**Finding the strain along [110] under uniaxial stress that gives AlAs (zinc blende) a chosen density**

At what strain along [110] under uniaxial stress does the density of AlAs (zinc blende) reach 3.64 g/cm³, within 0.01 g/cm³? We answer this with calculations using r2SCAN in the unnamed plane-wave code. Only the following settings are available for runs: -3, -1.5, 0, +1.5 and +3 %.

The first run, at 0 %, gives 3.70 g/cm³. At this stage the value is too high. Physics helps with the next step: stretching a crystal usually lowers its density. We therefore choose +3 %, which gives 3.64 g/cm³. We have reached the target of 3.64 g/cm³ within the tolerance, which ends the search.